**Lattice parameter a of TaVMoSi6 (P2) versus pressure: search for a target value**

For TaVMoSi6 (P2), the pressure giving a lattice parameter a of 4.633 Å (within 0.003 Å) is determined by CHGNet 0.3.0 calculations in the chgnet package. The available settings are limited to 0, 1.5, 3 and 6 GPa.

A first run at 0 GPa gives 4.650 Å. Because pressure usually shortens the lattice parameters, a value that is too high points to the next setting, 3 GPa. It gives 4.621 Å. By linear estimate from the last two runs, the target lies at about 1.8 GPa. The run at 1.5 GPa, the nearest setting available, gives 4.633 Å. The result meets the target of 4.633 Å within tolerance, so the search stops here, after three runs.